**Which of the crystals of space group P-31m has the wanted formation energy**

Which of 10 crystals of space group P-31m has a formation energy of -0.176 eV/atom, within 0.040 eV/atom? We answer this by calculating the formation energy with r2SCAN+D3(BJ) in VASP, one candidate after the other.

The table below lists the mean nearest-neighbour distance of every candidate, as known from earlier calculations.

```
candidate,mean nearest-neighbour distance (Å)
AlPbTe3,2.83
GeBiTe3,2.67
AlSnTe3,2.77
SrBi2S6,2.66
AlGeTe3,2.59
Ti2SnS6,2.45
Zr2PtS6,2.46
ScSiTe3,2.56
GeSn2Se6,2.61
InGeTe3,2.63
```

The search is guided by a trend seen in earlier results for crystals of space group P-31m. Those with a larger mean nearest-neighbour distance mostly also have a higher formation energy.

The first candidate is Ti2SnS6, and its formation energy comes out as -1.176 eV/atom.

Too low, so we choose a larger mean nearest-neighbour distance. The next candidate is GeBiTe3 (2.67 Å), which gives -0.188 eV/atom.

Since this matches -0.176 eV/atom within the tolerance, the search ends with this crystal.